# Screening crystals that contain scandium by density

Which of 12 crystals that contain scandium has a density of 4.9 g/cm³, within 0.1 g/cm³? Candidates are calculated one at a time with SevenNet-0+D3(BJ) using SevenNet 0.13.0. Each candidate has a known mean atomic mass. These values are listed here.

```
candidate	mean atomic mass (u)
YScAl2O6 (I-42m)	28.38
LaScAl2O6 (R32)	33.38
ScNbO4 (P2/c)	33.64
BaLaScO4 (I4mm)	55.03
LuScAl2O6 (P2_1/c)	36.99
LaY2Sc3O9 (Cm)	39.71
Sc2AsPO8 (I-4m2)	26.98
ScAl5N6 (C2/m)	21.99
ScNbPb2O6 (Pmm2)	64.83
ScAl2InO6 (R3)	30.97
YScAlN3 (I4mm)	33.81
Ca2ScTaO6 (P4/mmm)	40.21
```

Earlier results for crystals that contain scandium show a trend. Those with a higher mean atomic mass mostly have a higher density. This trend guides the choice of candidates.

1. The first crystal tried is Sc2AsPO8, with a density of 4.0 g/cm³.
2. This is too low. So a crystal with a higher mean atomic mass is next: LuScAl2O6, with 36.99 u. It gives 5.6 g/cm³.
3. A linear estimate from the last two results points to a mean atomic mass near 32.61 u. The closest remaining candidate is LaScAl2O6 (33.38 u). Its result is 5.4 g/cm³.
4. This lies above the target. Next is YScAl2O6, whose mean atomic mass is lower, at 28.38 u. Its result is 4.8 g/cm³.

The search is complete after four runs. This crystal meets the target.